**Finding the biaxial strain in the (001) plane that gives ZnO (zinc blende) the wanted in-plane stress**

At which biaxial strain in the (001) plane does the in-plane stress of ZnO (zinc blende) reach 1.211 GPa, within 0.200 GPa? I ran PET-OMAD-S+D3(BJ) calculations in UPET 0.3.1 to find out. Calculations were possible at -2, -1, +1 and +2 %, and at no other settings.

Starting point -2 %, result -1.948 GPa. More stretching needs more tensile stress. Given that the value is too low, +1 % is the sensible next setting, and it gives 0.931 GPa.

Still short of the target in the right direction, so I continued to +2 % and got 1.716 GPa. The target of 1.211 GPa lies between the results for +1 % and +2 %, which are neighbouring settings, but neither result is within the tolerance. The closest is +1 %, with 0.931 GPa. A straight line between the two results reaches the target at about +1.4 %.